## Ba4Zr3SnO12 (P4/mmm) with the biaxial strain in the (001) plane varied to match a required band gap

The exercise asked at which biaxial strain in the (001) plane the band gap of Ba4Zr3SnO12 (P4/mmm) reached 2.685 eV, within 0.010 eV. Calculations with PBEsol in the unnamed code were used to answer it. Calculations were limited to the settings -2, -1, 0, +1 and +2 %.

We began at -2 % and obtained 2.987 eV. With the first run at the end of the available range and its result too high, every remaining candidate lay on one side. We took 0 % next and obtained 2.852 eV. A straight line through the last two runs reached the target at about +2.5 %. The nearest available setting was +2 %, which gave 2.689 eV. The value was within the tolerance of the target, which ended the search.